The aim here is to find, among 9 crystals of space group Fmm2, one with a volume per atom of 11.12 Å³ to within 0.50 Å³. Each candidate gets its own LDA calculation in VASP, one after the other.

Each candidate's mean atomic mass is known in advance, and the list is below.

```
candidate      mean atomic mass (u)
Fe3CoB2                        41.3
Al3InSb2As2                    73.6
Li6Zn2Pt6GeSn                  95.9
FeCu2SnS4                      53.7
CoCu2SnSe4                     77.6
Fe2SiO4                        29.1
Zn2AlAgS2O2                    45.2
Fe2CoPtB2                      64.6
Li6Zn2Ni6GeSn                  44.7
```

In earlier results for crystals of space group Fmm2, those with a higher mean atomic mass have tended to show a larger volume per atom, and we use that to choose the next candidate. The search opens with Zn2AlAgS2O2. Its volume per atom is 15.16 Å³. The result is above the target, so the next pick has a lower mean atomic mass. That is Fe2SiO4, with 29.1 u, and it gives 10.77 Å³. This crystal meets the target of 11.12 Å³, which completes the search.